**Control of the strain normal to the plane of CoSi2 (fluorite) by biaxial strain in the (001) plane**

We sought the biaxial strain in the (001) plane at which the strain normal to the plane of CoSi2 (fluorite) reaches 5.4 %, within 0.5 %, using SevenNet-0 calculations in SevenNet. The accessible settings are restricted to -3, -1.5, +1.5 and +3 %.

At +3 %, the first calculation gave -4.8 %. So far the result is too low. It is known that a crystal that is stretched in a plane usually gets thinner across it. The search therefore moves to -1.5 %. There the value is 2.8 %. A straight line through the last two runs reaches the target at about -3.0 %. The nearest available setting is -3 %, which gave 5.7 %. This meets the tolerance. In total, the search required three runs.